We search 12 phosphorus-doped crystals for a maximum gap near the Fermi level of 0.973 eV, within 0.050 eV, running PBEsol in VASP for one candidate at a time. The candidates and their change in volume per atom, as found in earlier calculations, are these:

```
candidate   crystal structure                                                               defect  change in volume (%)
Zn6SeS5                  P3m1                                            P-doped, cell of 48 atoms                 0.300
ScZnGaO4                  R3m                                            P-doped, cell of 28 atoms                 4.500
Zn3SeS2                  P3m1                                            P-doped, cell of 24 atoms                -0.014
CdS               zinc blende                                            P-doped, cell of 32 atoms                 0.046
Al4C3                    R-3m  P-doped, +1.5% biaxial strain in the (0001) plane, cell of 28 atoms                 2.070
Al2O3                     R-3                                            P-doped, cell of 40 atoms                 4.355
Os2Si3                   Pbcn                                            P-doped, cell of 40 atoms                -0.041
Ge4SnTe5                   Cm                                            P-doped, cell of 30 atoms                -2.804
Ti2Pt2SiGe                R3m                                            P-doped, cell of 24 atoms                -0.114
Cd3TeSe2                 P2_1                                            P-doped, cell of 24 atoms                -1.330
SiC                    Cmc2_1   P-doped, +2% biaxial strain in the (11-20) plane, cell of 32 atoms                 1.461
SnSiO4                 C222_1                                            P-doped, cell of 24 atoms                 5.177
```

For phosphorus-doped crystals, earlier results show that the maximum gap near the Fermi level is mostly larger where the change in volume per atom is larger. We let this guide the search. Candidate one: P-doped Os2Si3. Result: 0.521 eV. The result is below the target, which points to a crystal with a larger change in volume per atom. For P-doped SiC, with a change in volume per atom of 1.461 %, the value obtained is 0.996 eV. The result is close enough to 0.973 eV, so we have found the crystal we were after.